Sb2TeSe2 (R3m): finding the biaxial strain in the (0001) plane that gives a chosen minimum direct gap

This section determines the biaxial strain in the (0001) plane at which Sb2TeSe2 (R3m) attains a minimum direct gap of 0.461 eV, with a tolerance of 0.010 eV. All runs use LAK in VASP. The calculations start from structures relaxed with another method, PBE+D3(BJ). Runs are possible at -1.5, 0, +1.5 and +3 % and at no other setting.

A first calculation at 0 % gives 0.404 eV.
The value falls short of the target. To learn the direction, we try -1.5 %, which gives 0.460 eV.
With this result the target is met within the tolerance. In total the search took two runs.